The aim was to find which of 9 crystals of space group Imm2 that contain phosphorus had a maximum zone-centre phonon frequency without LO shift of 427.98 cm⁻¹, within 6.00 cm⁻¹. The maximum zone-centre phonon frequency without LO shift was calculated with PET-OMat-S in UPET 0.3.1 for one candidate at a time. Values of the volume per atom for each candidate were available from earlier calculations and are listed in the following table.

```
candidate   volume per atom (Å³)
B3SbAsP                     14.6
In3SbAsP                    30.7
Ga3BiSbP                    27.8
Nb2AsP                      17.0
Ga3SbAsP                    24.8
Al3SbAsP                    24.6
Ga2SbAsP2                   23.7
Al3In2AsP4                  23.4
Al3In2P5                    22.9
```

Earlier work on crystals of space group Imm2 that contain phosphorus had shown a general tendency for a larger volume per atom to accompany a lower maximum zone-centre phonon frequency without LO shift, and the search followed this tendency.

The search began with In3SbAsP, which gave a maximum zone-centre phonon frequency without LO shift of 269.03 cm⁻¹. As the value fell short of the target, the next candidate was Al3SbAsP, whose volume per atom was smaller at 24.6 Å³. The result was 391.65 cm⁻¹. A straight line through the last two results put the target at a volume per atom of about 22.8 Å³. Of the candidates left, Al3In2P5 came nearest, at 22.9 Å³, and it gave 429.54 cm⁻¹. With this result the search was complete, as the crystal met the target.